## Search over pressure for a target volume per atom of GeSn2C (P-4m2)

Target: a volume per atom of 20.7 Å³ (within 0.1 Å³) for GeSn2C (P-4m2). The pressure is varied and each setting is calculated with PBEsol in the unnamed code. Calculations are available only at 0, 2, 4 and 6 GPa.

The search begins at 0 GPa with a result of 21.6 Å³. The last result is too high. As pressure lowers the volume per atom, the next candidate is 4 GPa, whose run gives 20.7 Å³. With this run the target of 20.7 Å³ is reached within the tolerance, after two runs in all.